At which thickness of a film with (11-20) faces does the electron affinity of LiAlO2 (R-3m) reach 2.35 eV, to within 0.02 eV? We answer this with PBE calculations in VASP 6.6.1. Keep in mind that runs can be done only at 4.2, 5.7, 7.1 and 8.5 Å.

Starting at 4.2 Å, we get 2.79 eV. Starting from an extreme setting gave a value that is too high. That leaves settings on one side only, and the next run, with 7.1 Å, gives 2.43 eV. Still short of the target, so we move on to 8.5 Å, which gives 2.36 eV. This is within the tolerance, so the search ends here.